Candidates: 9 crystals that contain titanium. Wanted: a mean nearest-neighbour distance of 2.55 Å, tolerance 0.03 Å. The mean nearest-neighbour distance is computed candidate by candidate with PBEsol in GPAW. Each candidate's mean atomic mass is known in advance:

| candidate | structure | mean atomic mass (u) |
|---|---|---|
| Ti3CN2 | P-3m1 | 30.6 |
| Ti2SiC | Imm2 | 34.0 |
| HfTiCu2Ge2 | Cmmm | 83.1 |
| Ti2SiO6 | C2 | 24.4 |
| HfTiSe4 | Cmmm | 90.4 |
| TiTaGe2 | P4/mmm | 93.5 |
| TiCoGe2 | Pmn2_1 | 63.0 |
| TiSnO3 | I4/m | 42.9 |
| CsTiF3 | cubic perovskite | 47.6 |

Earlier results for crystals that contain titanium show a trend. Those with a higher mean atomic mass mostly have a larger mean nearest-neighbour distance. This guides the choice of the next candidate.

Starting candidate: Ti3CN2, with 2.12 Å. Too low. So the next pick has a higher mean atomic mass. TiCoGe2, with 63.0 u, gives 2.44 Å. The result is below the target. HfTiCu2Ge2 has a higher mean atomic mass (83.1 u) and is tried next. It gives 2.56 Å. This crystal fits. The search is complete after three runs.